Locating a crystal of a given formation energy among crystals that contain strontium

Using optB88-vdW in VASP 6.6.1, we calculate the formation energy of 15 crystals that contain strontium one by one until one reaches -2.452 eV/atom within 0.100 eV/atom. The following table collects the mean nearest-neighbour distance of the candidates, taken from earlier calculations.

| candidate | mean nearest-neighbour distance (Å) |
|---|---|
| Sr2AuAs (Heusler) | 3.2942 |
| BaSrZn2O4 (Amm2) | 2.1623 |
| Sr2TiSnO6 (P4/mcc) | 2.1143 |
| SrAlSiH (P3m1) | 2.1167 |
| SrTiO3 (R3c) | 2.0658 |
| SrCuPdGe2 (I-4m2) | 2.6912 |
| SrCd2S3 (Cmmm) | 2.6472 |
| SrMg3 (Fm-3m) | 3.3143 |
| Sr2TiSnO6 (P4/mbm) | 2.1205 |
| SrCuAgGe2 (I-4m2) | 2.7218 |
| Sr3GaO (Pm-3m) | 2.7694 |
| Sr2GaSbO6 (P4/mmm) | 2.1121 |
| SrZnO2 (Cmcm) | 2.1376 |
| SrZnCuGe2 (I-4m2) | 2.7017 |
| SrCuAuGe2 (I-4m2) | 2.7311 |

The search draws on earlier results for crystals that contain strontium, in which the formation energy is mostly higher where the mean nearest-neighbour distance is larger. We begin with SrCuPdGe2, which gives -0.551 eV/atom. Too high. The next candidate, SrTiO3, has a smaller mean nearest-neighbour distance (2.0658 Å) and yields -3.508 eV/atom. A linear estimate from the last two results suggests a mean nearest-neighbour distance of about 2.2891 Å. Among those left, BaSrZn2O4 is closest with 2.1623 Å. Its result is -2.348 eV/atom. From a linear estimate, the target lies at a mean nearest-neighbour distance of about 2.1536 Å. Among the candidates left, SrZnO2 is closest with 2.1376 Å, giving -2.385 eV/atom. This crystal meets -2.452 eV/atom, and the search concludes.